The question here is at which strain along [100] under uniaxial stress the volume per atom of Ta3NbO10 (P1) reaches 11.96 Å³, within 0.02 Å³. We'll answer it with r2SCAN calculations in VASP. We can only run it at -3, -1.5, 0, +1.5 and +3 %, so those are the settings to pick from.

Starting at 0 %, we get 12.04 Å³. We know that stretching a crystal usually gives it more volume. With the current value too high, the sensible next step is -1.5 %, and that gives 11.95 Å³. This is close enough to 11.96 Å³, within the tolerance, so the search is done after two runs.